## Finding a crystal with the wanted effective hole mass among crystals that contain phosphorus

Our target is an effective hole mass of 1.63 mₑ, within 0.01 mₑ, among 11 crystals that contain phosphorus. The effective hole mass is calculated one crystal at a time with GLLB-SC in GPAW 26.7.0. The crystal structures had been relaxed beforehand, using r2SCAN.

For reference, these are the minimum direct gaps of the candidates from earlier calculations.

| candidate | minimum direct gap (eV) |
|---|---|
| Ga8Sb2As3P3 (Pm) | 0.5 |
| Li5PS4Cl2 (Amm2) | 4.8 |
| ZnSiAsP (Cc) | 2.0 |
| AlP (zinc blende) | 4.7 |
| Ga2AsP (Cm) | 1.9 |
| Ga3As2P (Cc) | 1.6 |
| Al2InAs2P (I-4m2) | 2.3 |
| BaSrHgP2 (Cmc2_1) | 1.1 |
| Ga7BP8 (Pm) | 1.8 |
| AlGa2P3 (Cm) | 2.5 |
| SrPH (R3m) | 3.0 |

For crystals that contain phosphorus, earlier results suggest a simple rule: a larger minimum direct gap mostly means a larger effective hole mass. We follow it here. We begin with Ga3As2P, which gives 0.16 mₑ. Below the target, so we choose Li5PS4Cl2, whose minimum direct gap of 4.8 eV is larger, and obtain 1.62 mₑ. This crystal meets the target, and we stop after two runs.